**Search for a prescribed density among crystals that contain phosphorus**

Among 10 crystals that contain phosphorus, we seek one with a density of 5.31 g/cm³ ± 0.10 g/cm³, computing candidates in turn with MACE-MPA-0 using MACE.

The table gives the known mean atomic mass of every candidate.

```
candidate	structure	mean atomic mass (u)
BaPd2P2	P4/mmm	82
Ga2In4Sb3P3	Cm	88
AgP2HO6	R32	27
Ga4AsPN2	Amm2	52
MnCo4W3P4	Pm	81
Al5InAs3P3	Cm	47
CeAsP	P4/nmm	82
BP	wurtzite	21
Al2GaAsP2	P3m1	43
GaInBP3	Cm	48
```

For crystals that contain phosphorus, earlier results link a higher mean atomic mass mostly to a higher density. This guides the selection. For MnCo4W3P4, the first candidate, the density is 11.37 g/cm³. To lower the result, the next candidate has a lower mean atomic mass: AgP2HO6 at 27 u, yielding 5.30 g/cm³. The search stops here: this is the crystal sought.